# Finding the biaxial strain in the (0001) plane that gives ZrN (NiAs type) a chosen minimum optical phonon frequency

For ZrN (NiAs type), a minimum optical phonon frequency of 181.77 cm⁻¹ is targeted, with a tolerance of 0.80 cm⁻¹. The biaxial strain in the (0001) plane is varied, and each setting is calculated with PET-OMAD-S in UPET. Only the settings -1.6, -0.8, 0, +0.8 and +1.6 % are accessible in the calculations.

Starting at 0 %, the calculation returns 174.42 cm⁻¹. Since the value is too low and one run gives no direction, the next run is at −0.8 %. It yields 178.42 cm⁻¹.

Following a straight line through the two latest results, the target should lie near −1.47 %. The run is made at −1.6 % and yields 181.30 cm⁻¹. This result lies within the tolerance, so the search ends here.

The table that follows records each run in the sequence in which it was performed.

\begin{tabular}{lr}
\hline
strain (\%) & min. optical phonon at Γ (cm⁻¹) \\
\hline
0 & 174.42 \\
-0.8 & 178.42 \\
-1.6 & 181.30 \\
\hline
\end{tabular}